**Search over share of Ta replaced by W for a chosen lattice parameter a of TaC (rock salt)**

Goal: find the share of Ta replaced by W that brings the lattice parameter a of TaC (rock salt) to 4.428 Å, give or take 0.005 Å. Method: r2SCAN, code: the unnamed code. Runs are possible only at 0, 25, 50, 75 and 100 %.

A first calculation at 25 % yields 4.437 Å. Too high, but one point says nothing about the direction. A second run at 0 % gives 4.462 Å. Since the last step took us further off, the next setting is 50 %, on the opposite side. It yields 4.412 Å. We stop here with no setting that works. The results for 25 % and 50 % lie on either side of 4.428 Å, and these two settings are next to each other, so there is nothing in between to try. Neither is within the tolerance. The closest is 25 %, giving 4.437 Å, and a straight line between the two results crosses the target at about 34 %.